Question: which of 11 crystals that contain scandium reaches a band gap of 0.495 eV, within 0.050 eV? I compute candidates one by one using PBEsol in VASP 6.6.1. For each candidate, the mean nearest-neighbour distance is already known from earlier calculations:

| candidate | mean nearest-neighbour distance (Å) |
|---|---|
| YScGaAu (P-43m) | 2.953 |
| La2ScTl9 (P-3m1) | 3.260 |
| Sc3AlGa4O12 (R3) | 1.945 |
| Y2Sc3InN6 (C2/m) | 2.280 |
| YSc3Ga3In2P9 (P31m) | 2.598 |
| LaSc5GaN7 (Cm) | 2.149 |
| ScIn3O6 (P-3m1) | 2.118 |
| LaScInN3 (I4mm) | 2.208 |
| Sc3AlCu2 (P4/mmm) | 2.793 |
| YScAl2N4 (P1) | 2.066 |
| ScAl2GaN4 (R-3m) | 2.082 |

Among crystals that contain scandium, a larger mean nearest-neighbour distance has mostly gone with a smaller band gap in earlier results. This guides which candidate I try next.

First, Sc3AlCu2: 0.000 eV. Too low. I pick YSc3Ga3In2P9, with a smaller mean nearest-neighbour distance of 2.598 Å, and get 0.000 eV. Since the value falls short, I move to a smaller mean nearest-neighbour distance and choose Y2Sc3InN6 (2.280 Å). The result is 0.504 eV. That puts it within the tolerance of the target, so this is the crystal sought, found after three runs.